Which biaxial strain in the (100) plane gives HfPtS4 (P2/m) a volume per atom of 19.92 Å³, within 0.03 Å³? Calculations with PBE+D3(BJ), carried out in VASP, settle this. Calculations are available only at -0.75, 0, +0.75 and +1.5 %.

The first setting tried is 0 %. It gives 19.74 Å³. The value so far is too low. It is known that stretching a crystal usually gives it more volume. The next run therefore uses +1.5 %, which gives 20.07 Å³.

A straight line through the last two runs reaches the target at about +0.82 %. The nearest available setting is +0.75 %, which gives 19.91 Å³. The target of 19.92 Å³ is thus met within the tolerance. The search ends after three runs.